Which thickness of a hydrogen-capped film with (110) faces gives SiGe (zinc blende) an ionisation energy of 4.71 eV, within 0.02 eV? Calculations with PBE+D2 in Quantum ESPRESSO will tell us. These calculations start from structures relaxed earlier with another method, namely r2SCAN. Our options for the calculation are 3.9, 5.9, 7.9 and 9.8 Å. Any answer has to be one of these.

The first run, at 7.9 Å, gives 4.57 eV. Since the value is below the target and one run doesn't show the direction, we add a second run at 5.9 Å, which gives 4.70 eV. So we are within the tolerance of the target and can stop here.